We search among 8 crystals of space group P3m1 for one with an effective hole mass of 0.24 mₑ. A difference of 0.03 mₑ is allowed. Each candidate is calculated in turn with optB86b-vdW in VASP. The structures used here come from an earlier relaxation with PBE+D3(BJ). The table shows the minimum direct gap for each candidate. These values come from earlier calculations.

```
candidate	minimum direct gap (eV)
Ga3InSe4	0.481
In4Se3S	0.319
Al4Se3S	2.215
Ga4Se3S	0.829
Ga3InSe3S	0.682
Ga3InSe2S2	0.911
WMoSe2S2	1.456
W4Te3Se5	1.008
```

The minimum direct gap helps us here. In earlier results for crystals of space group P3m1, crystals with a larger minimum direct gap mostly also had a larger effective hole mass.

The search begins with Ga3InSe4, which gives 0.16 mₑ. The result is too low. A crystal with a larger minimum direct gap should help. We choose Ga4Se3S, at 0.829 eV, and get 0.24 mₑ. With this crystal the search is complete.